# Finding a crystal with a chosen effective hole mass among crystals that contain mercury

The aim is to find which of 13 crystals that contain mercury has an effective hole mass of 0.421 mₑ, to within 0.040 mₑ. The effective hole mass is calculated with PBEsol in the unnamed code, one candidate at a time.

Previous calculations give the minimum direct gap for each of the candidates. These values are set out in the table that follows.

| candidate | structure | minimum direct gap (eV) |
|---|---|---|
| Cu6Hg3As4S12 | R3 | 0.36 |
| MgZnHgTe3 | Imm2 | 0.67 |
| HgPb2Cl6 | I4/mmm | 1.83 |
| AlGaHgSe4 | I-4 | 1.31 |
| Zn3HgSe4 | Cm | 0.46 |
| Li2HgSiSe4 | I-42m | 1.37 |
| Mg2ZnHg3O6 | C2/m | 1.70 |
| MgHgTe2 | I-42d | 0.78 |
| Zn3HgSeS3 | R3m | 0.98 |
| MgHgS2 | I-42d | 1.24 |
| Zn3HgTe4 | P6_3mc | 0.66 |
| MgCd2HgS4 | I-42m | 1.12 |
| Be2CdHgS4 | P3m1 | 0.88 |

Among crystals that contain mercury, a larger minimum direct gap has mostly gone with a larger effective hole mass in earlier results, and the choice of candidates is guided by this.

First, Mg2ZnHg3O6 is calculated, giving an effective hole mass of 1.689 mₑ. Since the result exceeds the target, Zn3HgSe4 is chosen next for its smaller minimum direct gap of 0.46 eV. Its value is 0.150 mₑ. A linear estimate from the last two results places the target at a minimum direct gap of about 0.68 eV. The nearest remaining candidate is MgZnHgTe3, at 0.67 eV, which yields 0.164 mₑ. Too low, so the search moves to a larger minimum direct gap. Zn3HgSeS3, at 0.98 eV, yields 0.268 mₑ. A linear estimate based on the last two results puts the required minimum direct gap at about 1.44 eV. The nearest candidate left is Li2HgSiSe4, with 1.37 eV, and the calculation gives 1.270 mₑ. On a straight line through the two latest results, the target corresponds to a minimum direct gap of about 1.04 eV. Among the remaining candidates MgCd2HgS4 is nearest, with 1.12 eV. Its value is 0.399 mₑ. The crystal sought has therefore been found, after six runs.